### Searching crystals of space group Fmmm that contain molybdenum for a target density

The aim is to find, among 12 crystals of space group Fmmm that contain molybdenum, a crystal whose density is 11.51 g/cm³ within 0.20 g/cm³. We use PET-MAD-S 1.6 in UPET and calculate one candidate at a time.

Below, each candidate is shown with its mean atomic mass, which is known beforehand.

```
candidate  mean atomic mass (u)
W2MoSi6                      70
WMo4                        114
WMo2                        125
W3Mo2                       149
TaMo2                       124
AgMo4                        98
W3Mo2Si10                    68
TaMo6                       108
WMo6                        109
W2Mo3                       131
TaMo4                       113
TiMo4                        86
```

Earlier work on crystals of space group Fmmm that contain molybdenum shows that their densities mostly grow with their mean atomic masses, so the mean atomic mass of a candidate is a fair guide to its density.

1. First we calculate TaMo2 and obtain 12.58 g/cm³.
2. Since the value is too high, we move to TaMo4, which has a lower mean atomic mass (113 u). The result is 11.60 g/cm³.

The search ends here, since this crystal is the one sought.